For Mn2SeO (R-3m), the pressure is sought that gives a lattice parameter a of 3.303 Å to within 0.006 Å. Each setting is evaluated with PBEsol in Quantum ESPRESSO. Calculations are available only at 0, 5, 10 and 15 GPa, so the question can be answered only for these settings.

For the first run, at 15 GPa, the value obtained is 3.184 Å. As the result is too low and pressure usually shortens the lattice parameters, the search moves to 5 GPa. That run gives 3.256 Å.

From a straight line through the latest two points, the target is expected at about −1.5 GPa. The next run therefore uses 0 GPa, the closest available setting, and yields 3.300 Å. With this value inside the tolerance, no further runs are needed.